Using SevenNet 0.13.0 at the SevenNet-0 level, I search 15 crystals of space group Im-3m for a density of 15.47 g/cm³, with a tolerance of 0.20 g/cm³, calculating one candidate at a time. Below, the candidates are listed with their mean atomic mass, which is already known.

| candidate | mean atomic mass (u) |
|---|---|
| Ta7In | 172.68 |
| Hf4Co7Ge6 | 91.90 |
| Al7Pt3 | 77.41 |
| La3YAl4O12 | 40.28 |
| Na4Ta3NbO12 | 45.99 |
| Ba4HfSn3O12 | 63.80 |
| Mn3Zn4Cu | 61.23 |
| Ti4Co7Ge6 | 61.16 |
| MnGa4 | 66.77 |
| WMo7 | 106.94 |
| Pt3Si7 | 78.18 |
| Al4Co3Ni | 42.93 |
| Zr4Co7Ge6 | 71.37 |
| RbNa3Mg4F12 | 23.98 |
| TiMo7 | 89.94 |

I guide the selection by a trend seen in earlier results for crystals of space group Im-3m: a higher mean atomic mass mostly comes with a higher density.

1. For the first candidate, Al4Co3Ni, the calculation gives 6.07 g/cm³.
2. The value lies below the target, so I select Ta7In, with a higher mean atomic mass of 172.68 u. I find 15.45 g/cm³.

I therefore take this crystal as the one I was looking for, since its result meets the target within the tolerance. In total I made two runs.